The number of layers required for a chosen band gap in WMoSe2S2 (Cm)

We wish to determine the number of layers for which WMoSe2S2 (Cm) has a band gap of 1.288 eV, allowing a tolerance of 0.030 eV. Each trial is a calculation with r2SCAN+D3(BJ), carried out in VASP. Runs may be carried out at 1, 2, 3 and 5 layers, and at no other settings.

At 1 layer, the initial run gives 1.635 eV. The first run was made at the extreme setting, and the value obtained is too high. Only settings on one side remain, so 2 layers is taken next. It gives 1.276 eV. This value is close enough to 1.288 eV, and the search is complete after two runs.